The 10 point defects in crystals that contain gallium considered here are calculated one at a time with GFN1-xTB in tblite, until one gives a change in volume per atom of 0.424 % within 0.090 %.

Earlier calculations give the distance to the site's neighbours of every candidate, as set out in the following table.

```
candidate      crystal structure                                                                defect  mean distance to neighbours (Å)
GaAl3As4                    Amm2                                            Si-doped, cell of 64 atoms                           2.3663
Ga5InAs6                    P3m1                                            Zn-doped, cell of 48 atoms                           2.5056
GaAlP2                     P-4m2                                             B-doped, cell of 24 atoms                           2.1352
AlGa7As8                      Pm                                            Te-doped, cell of 32 atoms                           2.7465
Al3Ga3SbAs3P2               P31m                                            Si-doped, cell of 36 atoms                           2.3780
Al3Ga2As3P2                   Cm                                                                 25% S                           2.4209
Al2Ga4SbAs5                   Pm                                            Te-doped, cell of 48 atoms                           2.6406
GaAlAs2                     P3m1  Ge-doped, −0.8% biaxial strain in the (0001) plane, cell of 36 atoms                           2.5851
Al3Ga3SbAs5                 P3m1                                            Zn-doped, cell of 48 atoms                           2.5482
Al5GaAsP5                     Cm                                                                 10% S                           2.4327
```

The choice is guided by earlier results for point defects in crystals that contain gallium, in which a larger distance to the site's neighbours is mostly accompanied by a larger change in volume per atom. The first calculation, for Zn-doped Ga5InAs6, yields -0.107 %. With the result below the target, Zn-doped Al3Ga3SbAs5 follows, having a distance to the site's neighbours of 2.5482 Å, which is larger. Its result is 0.024 %. Linear estimation from the last two results points to a distance to the site's neighbours near 2.6783 Å. Te-doped Al2Ga4SbAs5, whose distance to the site's neighbours is 2.6406 Å, is the closest left, and it gives 0.887 %. From the last two results, a linear estimate suggests a distance to the site's neighbours of about 2.5910 Å. The remaining candidate nearest to this is Ge-doped GaAlAs2 (2.5851 Å), giving 0.369 %. As the value meets the target of 0.424 % within the tolerance, the search ends with this crystal.